Among 9 crystals of space group R3m that contain phosphorus, I searched for one with a formation energy of -0.309 eV/atom, within 0.020 eV/atom. The calculations used PET-OMat-S+D3(BJ) in UPET, one candidate per run.

The candidates and their known mean atomic mass:

| candidate | mean atomic mass (u) |
|---|---|
| AlGa4P5 | 46.1 |
| CdSnSbP | 96.0 |
| In4As3P | 89.4 |
| Al4GaP5 | 33.3 |
| Al5As2P3 | 37.8 |
| AlGa2In2P5 | 55.1 |
| GaAlP2 | 39.7 |
| AlInAsP | 61.9 |
| In5SbP4 | 82.0 |

For crystals of space group R3m that contain phosphorus, earlier results link the two properties. Those with a higher mean atomic mass mostly have a higher formation energy. I picked candidates on that basis.

I started with Al4GaP5, which gives -0.544 eV/atom. This falls short. AlGa2In2P5 has a higher mean atomic mass, 55.1 u, so I tried it next. It gives -0.321 eV/atom. So this is the crystal that meets -0.309 eV/atom.